The question is which biaxial strain in the (001) plane brings the strain normal to the plane of Ta3N5 (Cmcm) to -1.1 %, with a tolerance of 0.1 %. It is answered with PET-OMat-S calculations in UPET. Only the following settings can be computed: -1.6, -0.8, +0.8 and +1.6 %.

At +0.8 %, the first calculation gives -0.6 %. The value so far is too high. Since a crystal that is stretched in a plane usually gets thinner across it, the next setting is +1.6 %, which gives -1.1 %. This meets the target within the tolerance. The search ends after two runs.